The search asks which of 12 crystals of space group P-43m has a maximum atomic spin moment of 0.822 μB, within 0.100 μB. The maximum atomic spin moment is calculated with PBEsol in VASP, one candidate at a time.

Earlier calculations supply the mean nearest-neighbour distance of the candidates, and the table below gathers these values.

| candidate | mean nearest-neighbour distance (Å) |
|---|---|
| KVCu3S4 | 2.31 |
| Ti4H7F | 1.91 |
| TiInF4 | 1.97 |
| Pr3BePSe4 | 2.51 |
| Mn3BeSe4 | 2.36 |
| Mg4VN4 | 2.04 |
| Mn4Se3S | 2.44 |
| MgMn3Te4 | 2.72 |
| ErY3Ni4Sb4 | 2.71 |
| Pr3BePS4 | 2.41 |
| Mg4OsN4 | 2.07 |
| Fe4N | 1.76 |

Earlier results for crystals of space group P-43m show that those with a larger mean nearest-neighbour distance mostly have a larger maximum atomic spin moment, and this guided the choice of candidates.

1. For Pr3BePSe4, the first crystal tried, the result is 1.945 μB.
2. Being above the target, this calls for a smaller mean nearest-neighbour distance. The next candidate is therefore KVCu3S4, whose mean nearest-neighbour distance of 2.31 Å leads to 0.907 μB.

This crystal is the one that was looked for, and the search stopped here.